For ZrO2 (P4_2/nmc), at which strain along [100] under uniaxial stress does the volume per atom come to 11.139 Å³ within 0.006 Å³? This is settled by PBEsol calculations in VASP. We can run at -1, 0, +1 and +2 % and at no other settings.

A first calculation at 0 % comes out at 11.099 Å³.

+2 % was chosen next because stretching a crystal usually gives it more volume and the last value was too low. It comes out at 11.176 Å³.

By a linear estimate the target sits at about +1.0 %, so the next run is at the nearest available setting, +1 %. Result: 11.136 Å³.

That is within the tolerance of the target, so the search stops here after three runs.

Table of runs below, listed in the order they were carried out.

| strain (%) | volume per atom (Å³) |
|---|---|
| 0 | 11.099 |
| 2 | 11.176 |
| 1 | 11.136 |